At what biaxial strain in the (100) plane does the density of Al4Ni4CuIr (Cm) come to 8.162 g/cm³, to within 0.020 g/cm³? I looked for it with PBEsol, run in VASP. The settings available to me are -3, -1.5, 0, +1.5 and +3 %, and nothing in between.

The first run, at −3 %, gives 8.569 g/cm³. The current value is too high. The relevant fact here is that stretching a crystal usually lowers its density. Following it, the next setting is 0 %. That run gives 8.291 g/cm³.

A straight line through the last two runs reaches the target at about +1.4 %. The nearest available setting is +1.5 %, which gives 8.172 g/cm³. That is within the tolerance, so the search stops here.